## Search over biaxial strain in the (10-10) plane for a target in-plane stress of Si9Ge5 (R3m)

At which biaxial strain in the (10-10) plane does the in-plane stress of Si9Ge5 (R3m) reach -4.66 GPa, within 0.60 GPa? PBE calculations in the unnamed plane-wave code answer this. The entries for this crystal cover -3, -1.5, +1.5 and +3 % and no other settings.

Starting at -3 %, the run gives -5.84 GPa. The current result is too low, and more stretching needs more tensile stress. The search therefore moves to -1.5 %. This gives -2.81 GPa. No available setting meets the target. The neighbouring settings -3 % and -1.5 % bracket -4.66 GPa, yet both results fall outside the tolerance. Setting -3 % comes closest with -5.84 GPa, and linear interpolation places the target near -2.4 %.